### Matching a wanted bulk modulus within a set of crystals that contain zinc

Among 10 crystals that contain zinc, we look for one with a bulk modulus of 104 GPa, to within 3 GPa. Each candidate is calculated in turn with CHGNet 0.3.0, using the chgnet package. For each candidate the volume per atom is known from earlier calculations, and the values are as follows.

```
candidate,structure,volume per atom (Å³)
ZnCdCo4O8,F-43m,10.44
MgZn4CdO6,P3m1,13.11
LiZnN,half-Heusler,9.96
ZnCd3S4,P-43m,24.67
ZnSnN2,P3m1,14.08
ZnGeN2,P3m1,12.01
ZnSiN2,P3m1,10.79
LiZnAs,half-Heusler,17.80
HfZn2,cubic Laves,16.60
TiZnNi3SiO8,R3m,10.30
```

Earlier results for crystals that contain zinc show that those with a larger volume per atom mostly have a lower bulk modulus, and this guides the choice. Our first choice is ZnGeN2. The result is 115 GPa. The result exceeds the target. Next comes ZnSnN2, with a larger volume per atom of 14.08 Å³, and it gives 98 GPa. If we draw a straight line through the last two results, the target falls at a volume per atom of roughly 13.35 Å³. The closest candidate left is MgZn4CdO6, at 13.11 Å³, which yields 106 GPa. The value for MgZn4CdO6, 106 GPa, meets the target of 104 GPa, and we needed three runs in total.